Solution: tuning the basal-plane Drude plasma energy of Ti (hcp) through the biaxial strain in the (0001) plane

The task is to find the biaxial strain in the (0001) plane that brings the basal-plane Drude plasma energy of Ti (hcp) to 3.77 eV within 0.01 eV. I use PBEsol in Quantum ESPRESSO for each run. The settings available to me are -1.6, -0.8, 0, +0.8 and +1.6 %, and nothing in between.

My first calculation is at 0 %, and the result is 3.91 eV. Too high. I need a second run to see which way to move, and at +1.6 % I obtain 4.02 eV. A linear estimate from the last two runs puts the target at about -2.04 %. I use the nearest setting, -1.6 %, and obtain 3.77 eV. This is within the tolerance, so the search ends here after three runs.